# Al4GaAsP4 (R3m): matching a target density by varying the pressure

We searched for the pressure that gave Al4GaAsP4 (R3m) a density of 3.046 g/cm³, within 0.010 g/cm³. The calculations used r2SCAN in the unnamed plane-wave code. Runs were possible only at 0, 2, 4, 6 and 8 GPa.

The first run was at 0 GPa. It gave 2.984 g/cm³. So far the result was too low. It is known that pressure raises the density. That pointed to 4 GPa as the next setting. The run gave 3.113 g/cm³. A linear estimate put the target at about 1.9 GPa. The next run used 2 GPa, the nearest setting. Result: 3.051 g/cm³. That met the tolerance. The search was over after three runs.